For Si3GeSn2N8 (Pm), the biaxial strain in the (010) plane is varied until the density reaches 4.76 g/cm³ within 0.01 g/cm³. Each run is a PET-OMat-S calculation in UPET. No values are stored for settings other than -3, -2, -1 and 0 %.

First, at 0 %: 4.69 g/cm³. It is known that stretching a crystal usually lowers its density. With the current value too low, the next setting is −2 %, and it gives 4.85 g/cm³. A linear estimate from the previous two runs gives about −0.9 %. Next comes −1 %, the nearest available setting, with 4.76 g/cm³. Since this lies within the tolerance of the target, no further runs are needed.